We want the density of AlGa5As6 (R3) at 4.898 g/cm³, within 0.010 g/cm³, and need the biaxial strain in the (0001) plane that gets us there. Method: PET-MAD-S 1.6, program: UPET 0.3.1. The available settings are limited to 0, +1.2, +2.4 and +3.6 %, and the answer must be sought among these.

Starting point +3.6 %, result 4.714 g/cm³. The value so far is too low. Since stretching a crystal usually lowers its density, the next run uses +2.4 %, which gives 4.808 g/cm³. A straight line through the last two runs hits the target at about +1.3 %. The nearest available setting is +1.2 %, which gives 4.902 g/cm³. Good enough. At +1.2 % the result is 4.902 g/cm³, so we stop here after three runs.